The question is which of 14 crystals that contain sulfur has an effective hole mass of 0.73 mₑ, within 0.03 mₑ. The effective hole mass is calculated with TASK in GPAW, one candidate at a time. The calculations start from structures relaxed earlier with PBEsol. For each candidate the band gap is known from earlier calculations and appears in the following table.

```
candidate             band gap (eV)
Cd2HgSeS2 (Imm2)               1.53
Mg5Cd2Hg3TeSeS8 (Pm)           1.54
MgZn2S3 (P3m1)                 4.09
PbS (rock salt)                1.26
AgHS (Pmc2_1)                  2.20
Ag2HgSiTe3S (Cm)               1.00
SrS (rock salt)                3.94
MgS (rock salt)                5.13
LiHS (Pmc2_1)                  4.95
NaInS2 (R-3m)                  3.12
Zn2GaCuS4 (I-42m)              2.55
BeCd2SeS2 (Imm2)               3.10
MgCdSeS (P3m1)                 3.35
KLaS2 (R-3m)                   4.00
```

Earlier results for crystals that contain sulfur show that those with a larger band gap mostly have a larger effective hole mass. The choice of candidate follows this rule.

The search starts with Mg5Cd2Hg3TeSeS8, which gives 0.48 mₑ. This result is too low, so a crystal with a larger band gap is taken next: Zn2GaCuS4, with a band gap of 2.55 eV. It gives 0.74 mₑ. With this value inside the tolerance, the search is complete after two runs.